At what biaxial strain in the (001) plane does the mean nearest-neighbour distance of Hf2TaNi2Si3 (Cm) come to 2.395 Å, within 0.001 Å? This is answered by calculations with PBEsol, carried out in VASP 6.6.1. Calculations exist at -2.4, -1.6, -0.8 and 0 %. Settings in between were not run.

Starting at 0 %, the calculation gives 2.406 Å. At this point the value is too high. The search continues on the side given by the fact that stretching a crystal usually moves its atoms apart, which leads to -1.6 % and a result of 2.395 Å. This is within the tolerance, and the search ends after two runs.